Target: a product of resistivity and mean free path of 5.519 ×10⁻¹⁶ Ω m², within 0.100 ×10⁻¹⁶ Ω m², among 11 crystals of two elements. Each candidate is calculated in turn using r2SCAN+rVV10 in VASP 6.6.1.

Below is the volume per atom of each candidate, taken from earlier calculations.

| candidate | volume per atom (Å³) |
|---|---|
| LiAg (P4/mmm) | 15.25 |
| VC (rock salt) | 8.88 |
| AgAu (P4/mmm) | 17.12 |
| AlRu (CsCl type) | 13.23 |
| MgAg (CsCl type) | 17.75 |
| AlAg (P4/mmm) | 16.29 |
| NbC (rock salt) | 11.40 |
| TaC (rock salt) | 11.11 |
| AlNi (CsCl type) | 11.66 |
| WMo (CsCl type) | 15.63 |
| AlRh (CsCl type) | 13.17 |

In crystals of two elements, as earlier results show, a larger product of resistivity and mean free path mostly accompanies a larger volume per atom. The search uses this as a guide.

A first calculation, for WMo, gives 7.400 ×10⁻¹⁶ Ω m². As the value is above the target, AlRu is chosen next for its smaller volume per atom of 13.23 Å³. It yields 5.540 ×10⁻¹⁶ Ω m². This crystal is the one sought, and the search ends.